The goal is a maximum zone-centre phonon frequency without LO shift of 212.0 cm⁻¹ for CuPt (R-3m), within 2.0 cm⁻¹. The setting varied is the strain along [0001] under uniaxial stress. Calculations use SevenNet-0 in SevenNet. The available settings are limited to 0, +1.5, +3 and +4.5 %.

At 0 %, the first run gives 241.1 cm⁻¹. The first run used the setting at one end of the range, and its value is too high. Only settings on one side of it remain. The next run uses +1.5 %. It gives 226.3 cm⁻¹.

The linear estimate through the two latest points is +2.9 %. Rounded to an available setting, this is +3 %. The calculation there gives 210.7 cm⁻¹. The result is close enough to the target. The search finishes after three runs.